11 crystals of three elements. Looking for a density of 14.98 g/cm³ (within 0.20 g/cm³). One calculation per candidate, MACE-MPA-0 in MACE 0.3.16. Mean atomic mass for all candidates, known beforehand:

| candidate | structure | mean atomic mass (u) |
|---|---|---|
| AlGa2N3 | I-4m2 | 34.7 |
| ZrGeSb | P4/nmm | 95.2 |
| TiNbN2 | Fd-3m | 42.2 |
| ScBiO3 | Cm | 60.4 |
| SrGaIn | Pnma | 90.7 |
| TiV3Cr8 | P-4m2 | 51.4 |
| NiAuSn2 | P-3m1 | 123.3 |
| GaCuO2 | P3m1 | 41.3 |
| MoSi2C3 | Imm2 | 31.4 |
| TiTaSi4 | Amm2 | 56.9 |
| LuYAu6 | R-3m | 180.7 |

For crystals of three elements, a higher mean atomic mass mostly goes with a higher density. That is from earlier results. We use it to pick the next candidate. Started with MoSi2C3. Got 4.54 g/cm³. Too low a result points to a higher mean atomic mass, and LuYAu6, at 180.7 u, is calculated next, yielding 14.85 g/cm³. LuYAu6 meets the target with 14.85 g/cm³. Done after two runs.